The aim is the pressure that brings the minimum direct gap of CdSe (zinc blende) to 0.51 eV, within 0.01 eV. Calculations with LDA in CP2K answer this. Calculations are available only at 0, 1, 2, 3 and 4 GPa.

At 0 GPa, the first run yields 0.37 eV. With the first run at an end of the range and its value too low, the remaining candidates all lie on one side. 2 GPa comes next and yields 0.44 eV. A straight line through the last two runs reaches the target at about 4.0 GPa. The nearest available setting, 4 GPa, gives 0.51 eV. This meets the target within tolerance, which ends the search.

The table below gives every run in chronological order.

```
pressure (GPa)	minimum direct gap (eV)
0	0.37
2	0.44
4	0.51
```